The task is to locate the biaxial strain in the (001) plane for which the volume per atom of Cu2ZnSnS4 (I-4) equals 20.669 Å³, with a tolerance of 0.020 Å³. All runs use PBE in GPAW. Calculations are available only at 0, +1, +2 and +3 %, so the question can be answered only for these settings.

The first run, at +2 %, gives 20.808 Å³. As the result is too high and stretching a crystal usually gives it more volume, the search moves to +1 %. That run gives 20.657 Å³. In total two runs were needed, as this result falls within the tolerance.